**A target substitution energy among bismuth-doped crystals**

We have 8 bismuth-doped crystals and want the one whose substitution energy is 5.577 eV, within 0.200 eV. Each candidate gets its own PET-OMat-S calculation in UPET, one after another.

The earlier calculations give us the distance to the site's neighbours of every candidate, as the table shows:

\begin{tabular}{lrrr}
\hline
candidate & crystal structure & defect & mean distance to neighbours (Å) \\
\hline
TaAs & I4\_1md & Bi-doped, cell of 36 atoms & 2.7761 \\
Sc2TeSe2 & – & Bi-doped, sheet, cell of 35 atoms & 3.0578 \\
TaNbC2 & P-3m1 & Bi-doped, cell of 32 atoms & 2.3607 \\
TaW3Si8 & I4/mmm & Bi-doped, cell of 24 atoms & 2.7845 \\
Cu & fcc & Bi-doped, cell of 27 atoms & 2.6932 \\
Mg6GaSb & Pmm2 & Bi-doped, cell of 32 atoms & 3.2293 \\
AlGaCu2Se4 & I-4 & Bi-doped, cell of 32 atoms & 2.6545 \\
Mg2TiSiO6 & R3 & Bi-doped, cell of 40 atoms & 2.2268 \\
\hline
\end{tabular}

What guides the choice is a trend in earlier results for bismuth-doped crystals: where the distance to the site's neighbours is larger, the substitution energy is mostly lower.

First up is Bi-doped Cu, which gives 1.586 eV.

The value is too low. The next choice is therefore Bi-doped TaNbC2, which has a smaller distance to the site's neighbours of 2.3607 Å, and its result is 6.324 eV.

We're above the target, so we pick Bi-doped AlGaCu2Se4, whose distance to the site's neighbours of 2.6545 Å is larger. That gives 2.193 eV.

So here is where the search ends up. Going by the results so far and the rule we used to steer it, the crystal we want should have its distance to the site's neighbours somewhere between 2.3607 Å and 2.6545 Å, but none of the untried candidates falls in that window. After three runs, the closest we got was the value of Bi-doped TaNbC2, at 6.324 eV.